## Looking through crystals that contain antimony for a given maximum zone-centre phonon frequency without LO shift

The task is to find, among 14 crystals that contain antimony, one with a maximum zone-centre phonon frequency without LO shift of 327.2 cm⁻¹ (within 20.0 cm⁻¹). Candidates are calculated one by one using PBEsol+D3(BJ) in SIESTA 5.4.2.

We have the mean nearest-neighbour distance for all candidates from earlier calculations. They are listed here.

| candidate | mean nearest-neighbour distance (Å) |
|---|---|
| InBSbP (R3m) | 2.186 |
| GaInSb2 (P3m1) | 2.683 |
| GaBSbP (R3m) | 2.135 |
| Ga3Sb2As (I-4m2) | 2.555 |
| BiSbTe2Se (R3m) | 3.008 |
| Sb2Te3 (R-3m) | 3.027 |
| AlInSbP (Pmm2) | 2.505 |
| GaAlSb2 (P-4m2) | 2.643 |
| AlInSbAs (P-4m2) | 2.589 |
| AlInSbP (P-4m2) | 2.528 |
| Bi3Sb (R3m) | 3.036 |
| In3Sb2As (I-4m2) | 2.728 |
| Mg3Sb2 (P-3m1) | 2.852 |
| Al2GaSb2As (P3m1) | 2.547 |

Earlier results for crystals that contain antimony show that those with a larger mean nearest-neighbour distance mostly have a lower maximum zone-centre phonon frequency without LO shift. We use this to choose the next candidate. The first candidate is Sb2Te3. Its maximum zone-centre phonon frequency without LO shift comes out at 174.9 cm⁻¹. The result is too low. We move to Mg3Sb2, whose mean nearest-neighbour distance is smaller at 2.852 Å, and get 260.0 cm⁻¹. The linear estimate is a mean nearest-neighbour distance of about 2.714 Å. In3Sb2As, whose mean nearest-neighbour distance is 2.728 Å, comes nearest and gives 206.6 cm⁻¹. With In3Sb2As the result moved further from the target, so the mean nearest-neighbour distance is only a rough guide. We continue. Since the result is too low, we turn to Al2GaSb2As, which has a smaller mean nearest-neighbour distance (2.547 Å). It gives 367.0 cm⁻¹. Drawing a straight line through the last two results, the target should lie near a mean nearest-neighbour distance of 2.592 Å. The closest remaining candidate is AlInSbAs (2.589 Å), which gave 346.1 cm⁻¹. Found it after five runs. The search ends.